Screening crystals that contain aluminium by effective hole mass

Among 12 crystals that contain aluminium, we seek one whose effective hole mass is 0.7 mₑ, to within 0.1 mₑ. Runs in Quantum ESPRESSO 7.5 with PBE give the effective hole mass candidate by candidate. All structures were relaxed with PBEsol before these calculations. Earlier calculations give the minimum direct gap of each candidate:

```
candidate   structure  minimum direct gap (eV)
AlGa3O6            R3                      3.6
Al2InN3        Cmc2_1                      2.3
AlBO3            R-3c                      6.0
AlBP2           P-4m2                      0.5
Al2InSb3         P3m1                      0.7
NaLiAl2S4      C222_1                      3.5
AlGaIn2Te6         P1                      0.6
ScAl2InO6          R3                      3.6
AlInO3       P6_3/mmc                      2.7
Al2GaN3        I4/mmm                      3.5
LaAl2BiO6       I-42m                      2.7
Al2InP3          P3m1                      1.9
```

In crystals that contain aluminium, a larger minimum direct gap usually comes with a larger effective hole mass, according to earlier results. The search relies on this.

The search begins with AlGaIn2Te6, whose effective hole mass is 0.3 mₑ. The result falls short of the target. We move to a larger minimum direct gap and pick Al2InP3 (1.9 eV), which gives 0.3 mₑ. Since the value is too low, we choose AlInO3, whose minimum direct gap is larger at 2.7 eV. Its result is 1.5 mₑ. By a straight line through the last two results, the target lies near a minimum direct gap of 2.2 eV. Closest among those left is Al2InN3 with 2.3 eV, and it gives 0.6 mₑ. This is the crystal sought. The search takes four runs in all.